For ScAu (CsCl type), the share of Au replaced by Cu required to bring the density to 5.317 g/cm³, within 0.300 g/cm³, was established by a series of PBEsol calculations with Quantum ESPRESSO 7.5. The search is limited to the values 0, 25, 50, 75 and 100 %, at which calculations can be performed.

A value of 6.860 g/cm³ resulted from the initial run at 75 %. The first result is above the target, so a second point at 100 % was calculated to find the direction of change. A value of 5.467 g/cm³ was obtained. Agreement within the tolerance was thereby reached after two runs, and the search was ended.